Screening of films with (11-20) faces that contain chlorine for a chosen value of the surface energy

Which of 10 films with (11-20) faces that contain chlorine reaches a surface energy of 0.22 J/m² within 0.02 J/m²? I address this with PBE calculations in Quantum ESPRESSO, one candidate after another.

From earlier calculations, I have the following values of mean nearest-neighbour distance for the candidates.

| candidate | crystal structure | film | mean nearest-neighbour distance (Å) |
|---|---|---|---|
| K2NaCl3(11-20) | P-3m1 | 6.5 Å | 2.9471 |
| Y2ClF(11-20) | R3m | 7.4 Å | 2.4434 |
| CsK3Cl4(11-20) | R-3m | 11.6 Å | 3.1543 |
| Cd2AsCl(11-20) | P3m1 | 4.5 Å | 2.5642 |
| LaCuNCl(11-20) | R3m | 8.0 Å | 2.0036 |
| Ca2ClF3(11-20) | R3m | 3.9 Å | 2.2758 |
| GaAgSbCl(11-20) | R3m | 6.5 Å | 2.5180 |
| CsMgCl3(11-20) | P6_3/mmc | 7.4 Å | 2.6932 |
| CsGeCl3(11-20) | R3m | 7.7 Å | 2.6032 |
| Cs2PtI3Cl3(11-20) | R3m | 8.0 Å | 2.7434 |

In earlier results for films with (11-20) faces that contain chlorine, candidates with a larger mean nearest-neighbour distance mostly showed a lower surface energy. I choose the next candidate accordingly.

A first calculation for Ca2ClF3(11-20) yields 0.39 J/m². With the result above the target, I move to Cd2AsCl(11-20), whose mean nearest-neighbour distance of 2.5642 Å is larger. The calculation gives 0.08 J/m². From a linear estimate based on the last two results, I expect the target near a mean nearest-neighbour distance of 2.4340 Å. The nearest remaining candidate is Y2ClF(11-20), at 2.4434 Å, which yields 0.55 J/m². Drawing a straight line through the two most recent results, I place the target at a mean nearest-neighbour distance of about 2.5282 Å. Among those left, GaAgSbCl(11-20) (2.5180 Å) lies nearest and gives 0.23 J/m². This crystal is the one sought, as its value is close enough to 0.22 J/m² to meet the tolerance.